## Going through point defects in crystals that contain titanium to hit a chosen substitution energy

Here we have 12 point defects in crystals that contain titanium, and we want the one whose substitution energy is 3.88 eV, within 0.20 eV. We'll compute substitution energy candidate by candidate with r2SCAN in the unnamed code.

For each candidate, the change in volume per atom is already known from earlier calculations, as shown in the table.

| candidate | crystal structure | defect | change in volume (%) |
|---|---|---|---|
| TiSe | NiAs type | Sn-doped, cell of 36 atoms | 4.136 |
| Ti3Mn8Al | P3m1 | Hf-doped, cell of 36 atoms | 0.995 |
| Ti2Rh | I4/mmm | Ta-doped, cell of 27 atoms | 0.498 |
| Ti2O3 | R-3c | Sn-doped, cell of 40 atoms | 2.368 |
| Hf3Ti3N4O6 | Amm2 | F-doped, cell of 48 atoms | 0.501 |
| Zr2Ti3N5 | R-3m | V-doped, cell of 40 atoms | −0.423 |
| Sr2TiO4 | I4/mmm | Ta-doped, cell of 63 atoms | 0.945 |
| TiRuO4 | Cmmm | In-doped, cell of 24 atoms | 2.915 |
| Ti4TaAl2C3 | R3m | Cl-doped, cell of 40 atoms | 1.204 |
| Ti2InN | P6_3/mmc | Cd-doped, cell of 32 atoms | 0.053 |
| TiTaC | Imma | V-doped, cell of 24 atoms | −1.323 |
| Ti5Ga4 | P6_3/mcm | Ge-doped, cell of 36 atoms | 0.054 |

Earlier results for point defects in crystals that contain titanium show that those with a larger change in volume per atom mostly have a higher substitution energy. We can use that to guide the choice.

Starting with Ge-doped Ti5Ga4, the result is −0.65 eV.

Too low. Next is Sn-doped TiSe, whose change in volume per atom is larger at 4.136 %, and it gives 3.89 eV.

So the search stops here: this crystal is the one, found after two runs.